# Which of the crystals that contain tungsten has the wanted minimum direct gap

The minimum direct gap is to be 1.34 eV, within 0.03 eV, for one of 14 crystals that contain tungsten. Candidates are calculated singly with HSE06, using VASP. The crystal structures had previously been relaxed with PBE+D3(BJ).

For every candidate the mean atomic mass is known in advance:

| candidate | structure | mean atomic mass (u) |
|---|---|---|
| WMoTe2Se2 | Pm | 115 |
| W3MoSe6S2 | Pm | 99 |
| W2Te3Se | P3m1 | 138 |
| W3MoS8 | P-6m2 | 75 |
| W2TeSe3 | P2_1/m | 122 |
| WTeSe | P6_3mc | 130 |
| W3MoS8 | Pmm2 | 75 |
| W2Mo2Se7S | Pm | 95 |
| W2MoSe3S3 | Cm | 89 |
| WS2 | P6_3/mmc | 83 |
| WMoS4 | P-6m2 | 68 |
| WSeS | P6_3mc | 98 |
| W2Se3S | P3m1 | 106 |
| WMoSeS3 | Pm | 76 |

We are guided by earlier results for crystals that contain tungsten: where the mean atomic mass is higher, the minimum direct gap is mostly smaller.

First, W2Mo2Se7S: 1.59 eV.

Too high, so WMoTe2Se2 is tried next, with its higher mean atomic mass of 115 u. Result: 1.56 eV.

The result is too high, so a crystal with a higher mean atomic mass comes next: WTeSe, with a mean atomic mass of 130 u. It gives 1.92 eV.

WTeSe does not follow the rule of thumb: its result lies further from the target. Other factors besides the mean atomic mass matter, and we continue. Since the value exceeds the target, we choose a higher mean atomic mass: W2Te3Se (138 u), which gives 1.35 eV.

That is close enough to the target, so this crystal is the answer.